For Sn4TeS7 (P3m1), the biaxial strain in the (0001) plane is varied until the mean nearest-neighbour distance equals 2.69 Å within 0.01 Å. Each run uses rVV10 in the unnamed plane-wave code. For this search, runs are limited to -1.5, 0, +1.5 and +3 %.

At 0 %, the first calculation yields 2.66 Å. +3 % is chosen next because the value so far is too low and stretching a crystal usually moves its atoms apart. It gives 2.69 Å. This meets the target of 2.69 Å within the tolerance, and the search is complete after two runs.